The question is which of 10 crystals of the Cu3Au type reaches a net spin moment per atom of 0.36 μB, with a tolerance of 0.06 μB. Candidates are calculated individually with r2SCAN in GPAW. All structures had previously been relaxed with PBEsol. Earlier calculations provide the density of states near the Fermi level of all candidates. They are collected in the table below.

| candidate | DOS within 0.2 eV of the Fermi level (states/eV per atom) |
|---|---|
| FeNi3 | 0.56 |
| Fe3Ge | 0.48 |
| VPt3 | 0.90 |
| CoPt3 | 0.79 |
| VPd3 | 0.81 |
| Fe3Sb | 0.49 |
| GaFe3 | 0.36 |
| AlFe3 | 0.36 |
| MnNi3 | 0.47 |
| Ni3Pt | 1.20 |

The candidates are crystals of the Cu3Au type. For such crystals of the Cu3Au type, earlier results link a higher density of states near the Fermi level with a smaller net spin moment per atom in most cases. The choice relies on this link. The search starts with AlFe3, which gives 1.79 μB. The value exceeds the target, so the search moves to a higher density of states near the Fermi level. VPt3, at 0.90 states/eV per atom, gives 0.35 μB. This is within the tolerance. The search ends after two runs with this crystal.